At which share of Se replaced by S does the density of CdSe (zinc blende) come to 5.3 g/cm³, within 0.1 g/cm³? Runs with r2SCAN in VASP were made to find out. Runs were possible only at the following settings: 0, 25, 50, 75 and 100 %.

The search began at 100 %, which gave 4.7 g/cm³. With the first run already at the end of the available settings and its result too low, only one side was left to search. The run at 75 % followed and gave 4.9 g/cm³. From the last two runs, a linear estimate pointed to about 25 %. At 25 %, the nearest setting available, the result was 5.3 g/cm³. The result fell within the tolerance, and no further runs were needed.